### Screening films that contain oxygen for a target ionisation energy

Target: an ionisation energy of 6.07 eV, within 0.08 eV, among 13 films that contain oxygen. Each candidate is calculated with r2SCAN in VASP, one after the other.

Earlier calculations give the mean nearest-neighbour distance of each candidate, listed below.

| candidate | crystal structure | film | mean nearest-neighbour distance (Å) |
|---|---|---|---|
| ZnSiO3(11-20) | R3m | 11.0 Å | 1.7476 |
| ZrSeO(100) | P4/nmm | 9.1 Å | 2.3576 |
| BaCeO3(001) | Pnma | 12.4 Å | 2.2882 |
| Li2TiO3(010) | C2/c | 4.3 Å | 1.9010 |
| GaAgO2(11-20) | R-3m | 9.0 Å | 1.9614 |
| CdSeO4(100) | Pmn2_1 | 6.6 Å | 1.7475 |
| ZnO(10-10) | wurtzite | 11.4 Å | 1.9218 |
| KNO3(11-20) | R3m | 8.3 Å | 1.5560 |
| HfSiO4(010) | Cmmm | 13.1 Å | 1.8380 |
| KBrO3(11-20) | R3m | 8.9 Å | 1.8949 |
| LiBO2(010) | P2_1/c | 10.9 Å | 1.4856 |
| SrZrO3(100) | Pnma | 8.7 Å | 2.1207 |
| HfO2(100) | P4_2/nmc | 3.5 Å | 1.9773 |

Earlier results for films that contain oxygen show that those with a larger mean nearest-neighbour distance mostly have a lower ionisation energy. The search uses this to choose the next candidate.

The first candidate is ZnSiO3(11-20), with an ionisation energy of 7.13 eV. With the value too high, SrZrO3(100) follows, with a larger mean nearest-neighbour distance of 2.1207 Å. It yields 6.06 eV. That is within the tolerance, which ends the search with this crystal.